Finding the pressure at which K2ZrMoO6 (P4/mmm) reaches a target volume per atom

At which pressure does the volume per atom of K2ZrMoO6 (P4/mmm) reach 13.17 Å³, within 0.03 Å³? Calculations with PBEsol in SIESTA 5.4.2 answer this. Runs can only be done at 0, 2, 4, 6 and 8 GPa. Nothing in between is available.

At 4 GPa, the first calculation yields 12.87 Å³. We know that pressure lowers the volume per atom. With the value so far too low, the next setting to try is 2 GPa. It gives 13.02 Å³. From a linear estimate through the last two points, the target lies near 0.0 GPa. The closest available setting, 0 GPa, yields 13.18 Å³. The target of 13.17 Å³ is met within the tolerance, and the search finishes after three runs.